To find the isotropic strain at which GaP (zinc blende) has a volume per atom of 19.0 Å³ (within 0.1 Å³), I ran a series of PBE calculations with the unnamed plane-wave code. Only -3, -2.5, -1.5, -1, 0, +0.5, +1, +1.5, +2, +2.5 and +3 % are available as settings for the runs.

The search begins at +1 %, which gives 21.5 Å³.

The value so far is too high, and since a stretched lattice has more volume per atom, the next setting to try is -1 %, which gives 20.2 Å³.

Following a linear estimate based on the last two runs, the target lies near -2.85 %. The nearest available choice, -3 %, gives 19.0 Å³.

The result is within the tolerance, which ends the search after three runs.

Here is the full list of runs, in the same order as I went through them above.

```
strain (%),volume per atom (Å³)
1,21.5
-1,20.2
-3,19.0
```